Finding a crystal with a wanted minimum direct gap among crystals of space group P6_3/mmc

We want to find, among 8 crystals of space group P6_3/mmc, one with a minimum direct gap of 1.473 eV give or take 0.070 eV. Each candidate is calculated in turn using VASP with r2SCAN. We started from structures that had been relaxed with rev-vdW-DF2.

We already have the mean atomic mass of all candidates. Here it is:

```
candidate	mean atomic mass (u)
MoS2	53.36
MoTe2	117.05
WS2	82.65
WSe2	113.93
WTe2	146.35
AlB2N3	15.10
WO2	71.95
BN	12.41
```

Among crystals of space group P6_3/mmc, a higher mean atomic mass has mostly gone with a smaller minimum direct gap in earlier results, and the search uses this to choose candidates.

The first candidate is WS2, and its minimum direct gap comes out at 1.925 eV.

Above target. Going to a higher mean atomic mass, we calculate MoTe2 (117.05 u) and get 1.104 eV.

The last two results, joined by a straight line, point to a mean atomic mass near 101.59 u. Running WSe2, whose mean atomic mass of 113.93 u is the nearest among those left, gives 1.630 eV.

This is where the search stops. Judging by the results and the guiding rule, a matching crystal would have a mean atomic mass somewhere between 113.93 u and 117.05 u. Among the candidates not yet tried, none lies there. The closest result so far is 1.630 eV, for WSe2.